At which biaxial strain in the (001) plane does the in-plane stress of BaYCuAgO5 (P4mm) equal -2.4 GPa, within 0.2 GPa? PET-OMat-S calculations in UPET 0.3.1 are used to answer this. Runs are available at -1, -0.5, +0.5 and +1 % and at no intermediate or further settings.

At +1 %, the first calculation gives 2.3 GPa.

So far the result is too high. From physics, more stretching needs more tensile stress. Accordingly, +0.5 % was run next, and it gave 1.2 GPa.

A linear estimate from the last two results gives about -1.14 %. The closest setting that can be used is -1 %, and it gives -2.4 GPa.

This is within the tolerance, so the search ends after three runs.